**Finding a crystal with a wanted c-axis Drude plasma energy among crystals that contain titanium**

This search covers 12 crystals that contain titanium. The aim is a c-axis Drude plasma energy of 3.4 eV, with a tolerance of 0.2 eV, and the c-axis Drude plasma energy is computed with r2SCAN in the unnamed plane-wave code for one candidate at a time. We start from the Fermi velocity of each candidate, which earlier calculations provide:

| candidate | mean Fermi velocity (×10⁵ m/s) |
|---|---|
| TiAl2Mo (I4/mmm) | 4.921 |
| Ti2AlAg (P3m1) | 2.867 |
| TiGa (P4/mmm) | 4.721 |
| Ti2NiMo (P4/mmm) | 3.153 |
| Zr2TiAl (P4/mmm) | 3.310 |
| HfTiN2 (R-3m) | 6.460 |
| TiTaW2 (P4/mmm) | 4.923 |
| Zr2TiIn (P4/mmm) | 2.961 |
| TiIr2W (P4/mmm) | 4.422 |
| Ti3In (P4/mmm) | 2.471 |
| TiIrRuGe (P4mm) | 2.938 |
| Ti2AlCu (P3m1) | 2.910 |

Among crystals that contain titanium, a higher Fermi velocity has mostly gone together with a higher c-axis Drude plasma energy in earlier results. That trend helps decide which candidate to try next. The search begins with Ti2AlCu, with a c-axis Drude plasma energy of 1.5 eV. Since the value is too low, we picked TiIr2W, which has a higher Fermi velocity of 4.422 ×10⁵ m/s. The result is 6.2 eV. From a linear estimate through the last two points, the target corresponds to a Fermi velocity near 3.521 ×10⁵ m/s. The closest candidate left is Zr2TiAl, at 3.310 ×10⁵ m/s, which yields 4.3 eV. Too high. We therefore moved to a lower Fermi velocity and took TiIrRuGe, with 2.938 ×10⁵ m/s. It yields 2.3 eV. A straight line through the last two results puts the target at a Fermi velocity of about 3.143 ×10⁵ m/s. Of the remaining candidates, Ti2NiMo (3.153 ×10⁵ m/s) comes nearest, and it gives 4.0 eV. The result is above the target, which points to a crystal with a lower Fermi velocity. Next is Zr2TiIn (2.961 ×10⁵ m/s), giving 3.8 eV. After six runs, we stop here without a suitable crystal. To meet the target of 3.4 eV, the Fermi velocity should lie between 2.938 ×10⁵ m/s and 2.961 ×10⁵ m/s, as both our results and the search rule indicate. No remaining candidate has Fermi velocity in that interval. The closest we came was Zr2TiIn, with 3.8 eV.